We have been determining, by calculation with PBEsol in VASP 6.6.1, which pressure gives ZrTiO4 (I4_1md) a band gap of 2.41 eV to within 0.01 eV. Only the settings 0, 3, 6, 9 and 12 GPa were available for runs, and no values between them have been computed.

We began at 0 GPa and obtained 2.34 eV.

Since the first result was too low and had come from a setting at the edge of the range, every remaining candidate lay on a single side of it. The search moved to 6 GPa, and this run gave 2.38 eV.

The direction was right but the step was too small, so the following run went further, to 12 GPa, where we found 2.43 eV.

Following a straight line through the previous two results, we expected to meet the target at about 9.6 GPa. The closest available setting, 9 GPa, gave 2.41 eV.

That is close enough to the target of 2.41 eV, and no further runs were needed.